# Which pressure gives Zr3Hf3Al6C10 (P3m1) the wanted volume per atom

I want to know at which pressure the volume per atom of Zr3Hf3Al6C10 (P3m1) reaches 12.039 Å³, within 0.030 Å³. I answer this with PET-OMat-S calculations in UPET 0.3.1. The available runs cover 0, 2.5, 5 and 10 GPa and nothing in between.

The first run, at 0 GPa, gives 12.134 Å³. At this point the value was too high, and it is known that pressure lowers the volume per atom. Following that, I tried 5 GPa, which gave 11.840 Å³. Drawing a straight line through the last two results puts the target at about 1.6 GPa. At 2.5 GPa, the nearest setting I can use, the result is 11.982 Å³. The search ends without a match. The target, 12.039 Å³, falls between the results for the neighbouring settings 0 GPa and 2.5 GPa, and neither of them is close enough. I list 2.5 GPa as the nearest, with 11.982 Å³. Interpolating linearly between the two, I would expect the target at about 1.6 GPa.

All runs described above are listed below in the order I made them.

| pressure (GPa) | volume per atom (Å³) |
|---|---|
| 0 | 12.134 |
| 5 | 11.840 |
| 2.5 | 11.982 |